The task is to find which of 11 crystals that contain lead has an effective hole mass of 0.24 mₑ, to within 0.04 mₑ. The effective hole mass is calculated for one candidate at a time with PBEsol in GPAW. Previous calculations provide the minimum direct gap for each candidate, as follows.

| candidate | structure | minimum direct gap (eV) |
|---|---|---|
| Mg2PbSe3 | P-3m1 | 1.18 |
| MgPbTeSe | R3m | 0.87 |
| HfTiSnPbO6 | F-43m | 2.00 |
| MgPbS2 | R-3m | 1.26 |
| Ag2GePbO4 | Ama2 | 1.44 |
| Ba2HfPbO6 | Fm-3m | 2.41 |
| CdPb2S3 | Immm | 1.08 |
| Rb2SnPbIBr5 | Pmmm | 0.57 |
| LaTa3Pb3O12 | R3m | 2.89 |
| TiSnPb2O6 | I4mm | 2.59 |
| Cs2SnPbBr6 | P4/m | 0.93 |

For crystals that contain lead, previous results indicate that the effective hole mass is mostly larger where the minimum direct gap is larger. The choice of the next candidate follows this trend. Starting with TiSnPb2O6, the effective hole mass comes out at 0.60 mₑ. Being too high, this points towards a smaller minimum direct gap. The candidate HfTiSnPbO6, with a minimum direct gap of 2.00 eV, gives 0.40 mₑ. The last two results, joined by a straight line, point to a minimum direct gap of about 1.53 eV. Ag2GePbO4, with 1.44 eV, is the closest remaining candidate and gives 2.54 mₑ. Ag2GePbO4 went the wrong way, against the expected trend. Evidently the minimum direct gap does not decide the matter alone. Being too high, this points towards a smaller minimum direct gap. The candidate Rb2SnPbIBr5, with a minimum direct gap of 0.57 eV, gives 0.07 mₑ. The straight line through the two latest results meets the target at a minimum direct gap of about 0.63 eV. Among the remaining crystals MgPbTeSe, with 0.87 eV, is closest, and its result is 0.27 mₑ. That matches the target of 0.24 mₑ, so this is the crystal being looked for.